AlIn3O6 (R3): matching a target formation energy by varying the share of In replaced by Ga

The question was at which share of In replaced by Ga the formation energy of AlIn3O6 (R3) reached −2.0637 eV/atom, within 0.0100 eV/atom. We answered it with MACE-MPA-0 calculations in MACE. Runs were possible only at 0, 33.3, 66.7 and 100 %.

A first run at 100 % came out at −2.2820 eV/atom. The first run had used the setting at one end of the range. Its result was too low. Only settings on one side were left. The next was 33.3 %. It gave −2.1103 eV/atom. From the last two runs, a straight line gave about 15 %. We took 0 %, the closest available. It gave −2.0379 eV/atom. No setting met the tolerance. The target of −2.0637 eV/atom lay between the results of two neighbouring settings, 0 % and 33.3 %. Of the two, 0 % came closer, with −2.0379 eV/atom. Joining the two results by a straight line gave about 12 % for the target.